The volume per atom of ZrTiW3C5 (R3m) is to be brought to 10.658 Å³, within 0.040 Å³, by a suitable choice of pressure. The calculations use SevenNet-l3i5 in SevenNet. The choice is limited to 0, 3, 6 and 12 GPa, since these are the only settings at which runs can be made.

The search starts at 0 GPa, with a result of 10.975 Å³. It is known that pressure lowers the volume per atom. As the value obtained so far is too high, the search moves to 3 GPa, and the result there is 10.857 Å³. A straight line through the last two runs reaches the target at about 8.1 GPa. The nearest available setting is 6 GPa, which gives 10.749 Å³. The last step went the right way but not far enough, so the next run is at 12 GPa, further on. It gives 10.548 Å³. The search ends without a match. The target, 10.658 Å³, lies between the results of the neighbouring settings 6 GPa and 12 GPa, and both miss it by more than the tolerance. The nearest is 6 GPa at 10.749 Å³, and linear interpolation places the target near 8.7 GPa.